Which pressure gives LaAl3Au (I4mm) a mean nearest-neighbour distance of 2.6580 Å, within 0.0020 Å? We address this with r2SCAN+rVV10 calculations in VASP 6.6.1. Calculations are available only at 0, 1.5, 3 and 6 GPa.

We start at 0 GPa. This gives 2.6697 Å. The result to date is too high. The next step follows from the fact that pressure usually brings the atoms closer together. Setting 1.5 GPa gives 2.6581 Å. The search is complete after two runs, as this result lies within the tolerance.